**Locating the thickness of a film with (11-20) faces at which SiC (P3m1) attains a given mean nearest-neighbour distance**

At which thickness of a film with (11-20) faces does the mean nearest-neighbour distance of SiC (P3m1) come to 1.71 Å, within 0.01 Å? This was determined from PBEsol calculations performed in GPAW 26.7.0. Runs are available at 4.6, 6.2, 7.7 and 9.3 Å and at no other settings.

We began at 9.3 Å, which yielded 1.74 Å. An extreme setting was used for the first run, and its value exceeded the target. The remaining candidates therefore all lay to one side of it. Moving to 6.2 Å gave 1.71 Å. With this value inside the tolerance, the search was concluded.